**Searching crystals that contain carbon for a chosen mean nearest-neighbour distance**

Among 13 crystals that contain carbon, which one has a mean nearest-neighbour distance of 2.0742 Å (within 0.0300 Å)? We compute candidates singly with PBEsol in the unnamed code. The table below lists the known mean atomic mass of each candidate.

\begin{tabular}{lrr}
\hline
candidate & structure & mean atomic mass (u) \\
\hline
GeC3O8 & C2 & 19.7 \\
WMo4C5 & Amm2 & 62.8 \\
Zr2HfC3 & I4/mmm & 66.2 \\
Si5C7 & Cm & 18.7 \\
Zr2SnC & P6\_3/mmc & 78.3 \\
CrMoSe2C2 & P2/m & 55.0 \\
FeNi2C & Cc & 46.3 \\
Ni8CN & P4/mmm & 49.6 \\
Si4Ge5Pb2C & P3m1 & 75.2 \\
ZrMo2CN2 & P3m1 & 53.9 \\
SiC & C2/c & 20.0 \\
AlWAsC & P3m1 & 74.4 \\
TiWCN & R3m & 64.4 \\
\hline
\end{tabular}

Among crystals that contain carbon, a higher mean atomic mass mostly goes with a larger mean nearest-neighbour distance, according to earlier results. This guides our choice of candidates.

First we compute Zr2SnC and find a mean nearest-neighbour distance of 2.4901 Å.

That is too high, so we take a crystal with a lower mean atomic mass: Ni8CN, with 49.6 u. It gives 1.9847 Å.

A linear estimate from the last two results suggests a mean atomic mass of roughly 54.7 u. The closest remaining candidate is CrMoSe2C2 (55.0 u), which yields 2.0874 Å.

The result satisfies the target 2.0742 Å, so the search ends here. It takes three runs.